For ZrO2 (P2_1/c), the strain along [010] under uniaxial stress is sought that brings the mean nearest-neighbour distance to 2.0882 Å, within 0.0001 Å, using PBEsol calculations in the unnamed code. No setting other than -1.5, -0.75, 0, +0.75 and +1.5 % can be run.

The search starts at +0.75 %, which gives 2.0879 Å. The current value is too low, and stretching a crystal usually moves its atoms apart. This points to +1.5 % as the next setting. It gives 2.0882 Å. The value falls within the tolerance, and no further runs are needed.